The question in this part is which of 10 films with (100) faces has a minimum direct gap of 0.90 eV, within 0.06 eV, where the minimum direct gap is calculated for one candidate at a time with PBE in VASP. The mean nearest-neighbour distance of each candidate is already known from earlier calculations and is listed in the table below.

| candidate | crystal structure | film | mean nearest-neighbour distance (Å) |
|---|---|---|---|
| KMgAs(100) | P4/nmm | 9.2 Å | 2.8824 |
| Al3AsP2(100) | Pmn2_1 | 9.9 Å | 2.3743 |
| Al3As2P(100) | I-4m2 | 4.0 Å | 2.3654 |
| CdSnO3(100) | C2/m | 5.8 Å | 2.1223 |
| Ga2In3As4P(100) | Imm2 | 8.4 Å | 2.5370 |
| Al3Ga2As2P3(100) | Imm2 | 5.9 Å | 2.3833 |
| Cs2PdI2F4(100) | C2/m | 13.3 Å | 2.3945 |
| ZrHfO4(100) | Pmmn | 3.6 Å | 1.9926 |
| SnCO4(100) | I-4 | 9.7 Å | 1.5048 |
| Ga3SbAsP(100) | Imm2 | 8.2 Å | 2.4596 |

The choice of candidates was guided by earlier results for films with (100) faces, which show that those with a larger mean nearest-neighbour distance mostly have a smaller minimum direct gap.

The search begins with Al3As2P(100), for which the calculation gives 2.12 eV. This is too high, so the next candidate should have a larger mean nearest-neighbour distance: KMgAs(100), with a mean nearest-neighbour distance of 2.8824 Å, which gives 0.92 eV. This is close enough to the target of 0.90 eV, so this crystal is the one that was sought, found after two runs.